Band gap of InP (zinc blende) as a function of share of P replaced by As

Target: a band gap of 0.61 eV for InP (zinc blende), within 0.04 eV. Setting varied: share of P replaced by As. Method: r2SCAN+D4 in VASP. Keep in mind that the geometries come from an earlier relaxation with PBE. Keep in mind that the calculations are available at 0, 25, 50 and 100 % and at no other settings.

At 50 %, the result is 0.32 eV.

Since the value is too low and one run says nothing about direction, we add a run at 25 %, which yields 0.60 eV. That result is close enough to the target, and the search ends.